Using VASP with r2SCAN, a series of runs is made to locate the strain along [010] under uniaxial stress at which the transverse strain of TiAl2CoNi2 (Amm2) matches 0.3 % to within 0.1 %. It should be borne in mind that the workflow permits runs at -1.6, -0.8, +0.8 and +1.6 % alone.

The search begins at -1.6 %, where the value is 0.6 %. It is known that a crystal that is stretched in one direction usually shrinks across it. With the present value too high, the search therefore moves to -0.8 %, which returns 0.3 %. The target is reached to within tolerance, and the search ends.